Finding the strain along [100] under uniaxial stress at which Nb2AsP (Imm2) reaches a target transverse strain

The transverse strain of Nb2AsP (Imm2) should come to 0.33 %, within 0.03 %. Calculations in Quantum ESPRESSO with PBE show at which strain along [100] under uniaxial stress this happens. Runs are possible only at -1, -0.5, +0.5 and +1 %.

At +1 %, the first result is −0.31 %. The value so far is too low. Since a crystal that is stretched in one direction usually shrinks across it, the next run uses +0.5 %. It gives −0.16 %. By a straight line through the two latest runs, the target falls at about −1.13 %. The closest setting, −1 %, yields 0.32 %. With this result inside the tolerance, the search ends. It takes three runs in all.